### Which pressure gives the wanted volume per atom for Au5Sn (R32)

This search looks for the pressure that gives Au5Sn (R32) a volume per atom of 16.72 Å³. The tolerance is 0.10 Å³. Each run uses HSE06 in the unnamed plane-wave code. Settings are fixed in advance. They are 0, 5, 10, 15 and 20 GPa, and runs are possible at these only.

The first run is at 0 GPa. It gives 18.41 Å³. The value so far is too high. It is known that pressure lowers the volume per atom. The next setting is therefore 10 GPa. It gives 17.23 Å³. A linear estimate from the last two runs points to about 14.3 GPa. The closest setting that can be used is 15 GPa. The result there is 16.79 Å³. That is close enough to 16.72 Å³. No further runs are needed.

The table lists all runs described above. They appear in the order they were made.

| pressure (GPa) | volume per atom (Å³) |
|---|---|
| 0 | 18.41 |
| 10 | 17.23 |
| 15 | 16.79 |